Calculations with CHGNet 0.3.0, run in the chgnet package, were set up to find the strain along [010] under uniaxial stress at which the transverse strain of MgCdSeS (Pmm2) reached −0.414 %, give or take 0.040 %. Only a fixed set of settings was available for the simulations: -1, -0.5, +0.5 and +1 %.

The initial run was made at −0.5 % and gave 0.196 %. The value so far was too high. Since a crystal that is stretched in one direction usually shrinks across it, the next run used +0.5 %, which gave −0.203 %. Drawing a straight line through the two latest results suggested about +1.03 %. The nearest setting, +1 %, gave −0.411 %. That was close enough to −0.414 %, and the search ended after three runs.

The following table gathers the runs described so far, from first to last.

\begin{tabular}{lr}
\hline
strain (\%) & transverse strain (\%) \\
\hline
-0.5 & 0.196 \\
0.5 & -0.203 \\
1 & -0.411 \\
\hline
\end{tabular}